Among 8 films that contain nitrogen, we want one with an ionisation energy of 3.98 eV, accepting a deviation of up to 0.10 eV. The candidates are run one by one with AM05 in SIESTA 5.4.2. Before these calculations, the structures had already been relaxed with PBE.

For each candidate, the band gap is known from previous calculations, as listed below.

```
candidate,crystal structure,film,band gap (eV)
In5AsN4(100),Imm2,3.7 Å,1.367
Y3Sc2InN6(010),–,"7 Å, Y at the surface",0.673
Sc2AlIn2N5(010),Imm2,9.2 Å,1.023
GaAl3N4(010),Cm,7.9 Å,2.458
Al2GaInN4(11-20),P3m1,6.5 Å,1.442
AlGaIn2N4(010),Cm,6.7 Å,1.092
Ba3BiN(10-10),P6_3/mmc,13.5 Å,0.614
La2YSc2InN6(010),–,"7 Å, La at the surface",0.321
```

Within films that contain nitrogen, earlier results link a larger band gap to a higher ionisation energy in most cases. This relation shapes the choice of candidates.

1. The search begins with In5AsN4(100), with an ionisation energy of 5.08 eV.
2. The target lies lower, so we went to a crystal with a smaller band gap: AlGaIn2N4(010), at 1.092 eV, which gives 5.34 eV.
3. Against the rule of thumb, AlGaIn2N4(010) takes us further from the target. Clearly the band gap is not the only factor. Since the value is too high, we picked Ba3BiN(10-10), which has a smaller band gap of 0.614 eV. The result is 2.32 eV.
4. A linear estimate from the two most recent results gives a band gap of about 0.877 eV. The nearest remaining crystal is Sc2AlIn2N5(010), with 1.023 eV, and it gives 4.05 eV.

This crystal meets the target within the tolerance, so no further candidates were needed after four runs.